The question considered here is which isotropic strain brings the pressure of ZnCu2GeS4 (I-4) to -9.3 GPa, to within 0.3 GPa. It is answered by calculations in the unnamed code with PBEsol. Runs were possible at +1.43, +1.86, +2 and +5.57 % only, and the discussion below is confined to these settings.

Beginning at +1.86 %, the first run returns -4.2 GPa.

At +2 %, the calculation gives -4.4 GPa. This setting was selected because the preceding value was too high and because compressing the lattice raises the pressure.

Drawing a straight line through the two most recent results, the target would be met at approximately +5.43 %. The calculation is therefore made at +5.57 %, the nearest available setting, and gives -9.4 GPa.

This is sufficiently close to the target value of -9.3 GPa, and the search ends here.